**Screening crystals that contain iridium for a specified maximum zone-centre phonon frequency without LO shift**

The question in this section is which of 11 crystals that contain iridium has a maximum zone-centre phonon frequency without LO shift of 412.3 cm⁻¹, to within 10.0 cm⁻¹. The maximum zone-centre phonon frequency without LO shift was calculated one candidate at a time with PET-OMAD-S in UPET.

Below is a table of the candidates with their mean atomic mass, which is already known.

| candidate | mean atomic mass (u) |
|---|---|
| IrRuSi2 (P4/mmm) | 87.4 |
| RhIr (P4/mmm) | 147.6 |
| Al3Ir (P6_3/mmc) | 68.3 |
| HfIr3 (Cu3Au type) | 188.8 |
| IrPb (R-3m) | 199.7 |
| Ir6Si2Ge (P-6) | 142.5 |
| Pt6RhIr (P-6m2) | 183.2 |
| AgIrRu2 (Pmmm) | 125.6 |
| Ag6RhIr (P-6m2) | 117.8 |
| Nb3Ir (Pm-3n) | 117.7 |
| CuIr (P4/mmm) | 127.9 |

In earlier results for crystals that contain iridium, the mean atomic mass and the maximum zone-centre phonon frequency without LO shift mostly move in opposite directions, with a higher mean atomic mass going with a lower maximum zone-centre phonon frequency without LO shift, and this guided the choice.

The search started with Pt6RhIr, giving a maximum zone-centre phonon frequency without LO shift of 200.9 cm⁻¹. As this is too low, a crystal with a lower mean atomic mass was needed, and Nb3Ir, at 117.7 u, gives 275.7 cm⁻¹. Since the result is too low, I moved to Al3Ir, whose mean atomic mass is lower at 68.3 u, and this gives 416.5 cm⁻¹. This lies close enough to the target of 412.3 cm⁻¹, so the search ended with this crystal after three runs.